At which share of Ag replaced by Cu does the Debye temperature of AgBr (zinc blende) come to 71 K? The tolerance is 3 K. Runs are done with r2SCAN+D4 in the unnamed code. The choice is limited to 0, 25, 50, 75 and 100 %. Runs at other settings are not possible.

The search starts at 50 %, which gives 77 K.

This is too high. One run does not show which way to go, so a second run is made at 75 %. It gives 114 K.

The value moved away from the target. 25 %, on the other side, gives 64 K.

The search ends without a match. Settings 25 % and 50 % bracket the target of 71 K. Neither is close enough. 50 % comes closest, with 77 K. Interpolating between the two gives about 38 %.

Each run from the steps above is listed here. The order is the order of the runs.

```
share replaced (%)  elastic Debye temperature (K)
50                                             77
75                                            114
25                                             64
```